### Which of the crystals that contain lead has the wanted band gap

We search 11 crystals that contain lead for one with a band gap of 1.271 eV, within 0.100 eV. One candidate at a time is calculated with r2SCAN in GPAW.

The following table gives the mean nearest-neighbour distance of the candidates, taken from earlier calculations.

```
candidate          mean nearest-neighbour distance (Å)
Pb2TeSe (R-3m)                                    3.14
ZnPbSe2 (P-4m2)                                   2.60
Pb3Te2S (I4/mmm)                                  3.07
BaLaPbPO6 (F-43m)                                 2.04
Ba2TiPbO6 (Amm2)                                  2.14
Pb2TeSe (P3m1)                                    3.00
HgPbSeS (P4/mmm)                                  2.90
ZrSnPb2O6 (Pmm2)                                  2.10
TiSnPb2O6 (P4mm)                                  2.05
SiGe6Pb (Amm2)                                    2.49
CdPb2Te3 (P-3m1)                                  3.15
```

To decide which candidate to try, we use what is known about crystals that contain lead. Earlier results show that those with a larger mean nearest-neighbour distance mostly have a smaller band gap. Candidate 1 is Pb2TeSe (R-3m), with a calculated band gap of 0.830 eV. Too low. Following the rule of thumb, we pick Pb2TeSe (P3m1), with a smaller mean nearest-neighbour distance of 3.00 Å. The result is 1.295 eV. The value is within the tolerance. This crystal is therefore the one sought, and the search ends after two runs.